The biaxial strain in the (001) plane is sought at which Fe3CoNi8 (Pmmm) has a density of 8.91 g/cm³, within 0.02 g/cm³, using calculations with MEAM in LAMMPS 22 Jul 2025. No settings other than -3.6, -2.4, -1.2 and 0 % were accessible to the calculations.

The search starts at 0 %, which gives 8.57 g/cm³. It is known that stretching a crystal usually lowers its density. As the current value is too low, the next run uses -2.4 % and gives 8.79 g/cm³. Drawn through the last two runs, a straight line meets the target at about -3.7 %. The next run is at -3.6 %, the nearest setting, and gives 8.90 g/cm³. This falls within the tolerance, which concludes the search.